**Finding the strain along [100] under uniaxial stress at which Ge4TeSeS2 (Pm) reaches a given band gap**

In this exercise, the strain along [100] under uniaxial stress is varied until the band gap of Ge4TeSeS2 (Pm) equals 1.014 eV within 0.005 eV. The values are calculated with HSE06@PBE using GPAW. Before these calculations, the structures were relaxed with a different method, rev-vdW-DF2. Only the settings -2, -1, 0, +1 and +2 % may be used for runs. Intermediate values are not accessible.

We begin at 0 %, which yields 1.023 eV. This is too high. With a single run the direction is not yet known, so a second run is made at +2 %. It gives 1.091 eV.

The value has moved the wrong way, so the next setting, -2 %, lies on the other side. It gives 0.988 eV. A straight line through the last two runs reaches the target at about -1.0 %. The nearest available setting is -1 %, which gives 1.011 eV. This agrees with the target within the tolerance, and the search concludes.